## Finding the biaxial strain in the (0001) plane that gives Ba2TlPCl2 (P-6m2) its target band gap

We want the biaxial strain in the (0001) plane at which the band gap of Ba2TlPCl2 (P-6m2) comes to 0.36 eV, give or take 0.01 eV. Calculations with LDA in ABINIT should tell us. We did not relax the structures in this step. That had already been done with r2SCAN. We can run the calculations at 0, +1.5, +3 and +4.5 % and at no other settings.

Our first run is at 0 %. It comes out at 0.52 eV. Too high at the very first setting, which was already at the edge of the range. So the search can only continue on one side, and +3 % is the next stop. It returns 0.36 eV. Good enough: it is inside the tolerance band around 0.36 eV, so no further runs are needed.